Among 12 crystals of three elements, I looked for a minimum direct gap of 2.2 eV to within 0.1 eV, calculating one candidate at a time with r2SCAN in VASP.

For every candidate, the mean atomic mass is already known:

| candidate | structure | mean atomic mass (u) |
|---|---|---|
| ScIn5N6 | R3 | 58.6 |
| AlIn5As6 | P3m1 | 87.6 |
| LuVO4 | I4_1/amd | 48.3 |
| B3Sb2As | I-4m2 | 58.5 |
| ZrCoAs | half-Heusler | 75.0 |
| Na3TlF6 | Fm-3m | 38.7 |
| Al4CdO7 | C2/c | 27.7 |
| Sr3SiO | Imma | 61.4 |
| SrSnO3 | Cmcm | 50.9 |
| NaInO2 | P6_3/mmc | 42.5 |
| Mg3HgO4 | Cmmm | 42.2 |
| HfGeO3 | cubic perovskite | 59.8 |

Earlier results offer a useful hint for crystals of three elements. Those with a higher mean atomic mass mostly have a smaller minimum direct gap, so I chose with that in mind.

First up is Sr3SiO, with a minimum direct gap of 0.4 eV. That is too low, so next comes a crystal with a lower mean atomic mass: Na3TlF6, with 38.7 u. It gives 4.2 eV. Drawing a straight line through the last two results, I expect the target near a mean atomic mass of 50.6 u. The closest candidate left is SrSnO3, at 50.9 u, which gives 3.1 eV. By a straight line through the last two points, the target should lie at a mean atomic mass near 60.9 u. I chose HfGeO3 (59.8 u) and got 2.2 eV. This crystal fits the target of 2.2 eV, and I stopped there after four runs.